This section describes a search for the biaxial strain in the (11-20) plane that brings the volume per atom of Na2Hf3Cl8 (R3m) to 23.4 Å³, with a tolerance of 0.1 Å³. All runs use r2SCAN in VASP 6.6.1. Runs are possible at the following settings only: 0, +1.5, +3 and +4.5 %.

The first run is made at 0 % and gives 22.9 Å³. So far the result is too low. It is known that stretching a crystal usually gives it more volume. The search is therefore moved to +1.5 %, and 23.4 Å³ is obtained. With this result inside the tolerance, the search is complete after two runs.